The aim was a volume per atom of 13.18 Å³ for Mn3ZnAl5Cu3 (P4mm), within 0.01 Å³, by adjusting the strain along [100] under uniaxial stress. All runs were PET-OMat-S calculations in UPET. I should mention that I'm limited to -1.6, -0.8, 0, +0.8 and +1.6 %, and runs at any other setting aren't possible.

Starting at -0.8 %, I obtained 13.15 Å³. So far the value had come out too low. As stretching a crystal usually gives it more volume, the sensible next step was 0 %, and that run gave 13.18 Å³. That falls within the tolerance, so no further runs were needed.